# The shortest interatomic distance of SiC (P6_3mc) as a function of uniaxial strain along z

Using PBEsol in the unnamed code, we search for the uniaxial strain along z that gives SiC (P6_3mc) a shortest interatomic distance of 1.889 Å, within 0.001 Å. Calculations were possible only at 0, +0.75, +1.5, +2.25 and +3 %.

Our first run is at 0 %, and it comes out at 1.883 Å. The value so far is too low. Since stretching a crystal usually moves its atoms apart, the next setting should lie on the side that corrects this, so we try +1.5 %, which gives 1.889 Å. The result is within the tolerance, so the search is complete after two runs in total.